Finding the share of Se replaced by S at which CdSe (zinc blende) reaches a given band gap

We want to find the share of Se replaced by S that brings the band gap of CdSe (zinc blende) to 0.854 eV, with a tolerance of 0.030 eV, using PBEsol calculations in GPAW. The setting cannot be varied freely here, because results can be obtained at 0, 25, 50, 75 and 100 % and at no other values.

Starting at 100 %, we find 1.001 eV. The first run sat at the very edge of the available settings, and its value came out too high. That leaves only one direction in which to move, so the next run uses 50 %. The result is 0.686 eV. If the last two results are joined by a straight line, the target falls at about 77 %. We calculate at 75 %, the available setting nearest to it, and get 0.839 eV. That is close enough to 0.854 eV to meet the tolerance, and the search is therefore finished.